The band gap of HfSiO4 (I4_1/amd) should come to 5.31 eV, within 0.01 eV. The question is which strain along [100] under uniaxial stress achieves this, and PBE calculations in the unnamed code settle it. The calculations could be run only at 0, +1.2, +2.4 and +3.6 %.

At +1.2 %, the first calculation yields 5.26 eV.
That is too low. A single run does not show which way to go, so a second run follows at +3.6 %. It gives 5.17 eV.
By a linear estimate, the target lies near -0.1 %. The next run uses the closest setting, 0 %. It returns 5.31 eV.
The value falls within the tolerance. With three runs, the search is complete.